### The shear strain between [001] and [110] at which Al2AsP (P-4m2) reaches a chosen mean nearest-neighbour distance

The task was to determine the shear strain between [001] and [110] that brings the mean nearest-neighbour distance of Al2AsP (P-4m2) to 2.3919 Å within 0.0007 Å. I used r2SCAN in VASP 6.6.1 for this. Please keep in mind that the runs are restricted to 0, +1.5, +3 and +4.5 %.

The first run, at 0 %, gave 2.4065 Å.

With the extreme setting of the first run giving too high a result, every remaining candidate lay on a single side of it. Of these, +3 % was tried next, and the calculation returned 2.3966 Å.

On a straight line through the two latest runs, the target falls at about +4.4 %. The run at +4.5 %, the closest available, gave 2.3918 Å.

With this result the target is met within the tolerance, after three runs.

All runs referred to so far appear in the table below, in the sequence in which they were performed.

```
strain (%)	mean nearest-neighbour distance (Å)
0	2.4065
3	2.3966
4.5	2.3918
```